A crystal with a set maximum zone-centre phonon frequency without LO shift, sought among crystals that contain palladium

Among 10 crystals that contain palladium, we seek one with a maximum zone-centre phonon frequency without LO shift of 304 cm⁻¹ (within 6 cm⁻¹). Candidates are calculated singly, with WC in SIESTA, until one meets this.

As a guide, the table below shows the mean atomic mass of each candidate, known beforehand.

```
candidate   structure  mean atomic mass (u)
Ni3Pd      Cu3Au type                    71
LiPdSn2       Heusler                    88
LiGa2Pd       Heusler                    63
CuAgPdBi        F-43m                   122
PdAs2            Pa-3                    85
Ni2PdSn         F-43m                    86
FePd3            Pmmm                    94
PdF2           rutile                    48
Na2PdI6         Fm-3m                   102
TiPd3      Cu3Au type                    92
```

For crystals that contain palladium, previous results indicate that the maximum zone-centre phonon frequency without LO shift is mostly lower where the mean atomic mass is higher. The search makes use of this when choosing the next crystal.

1. First, Na2PdI6 is calculated, giving 210 cm⁻¹.
2. As the result lies below the target, the next choice is Ni3Pd, with a lower mean atomic mass of 71 u. It gives 300 cm⁻¹.

This is the crystal that was sought, so the search stops after two runs.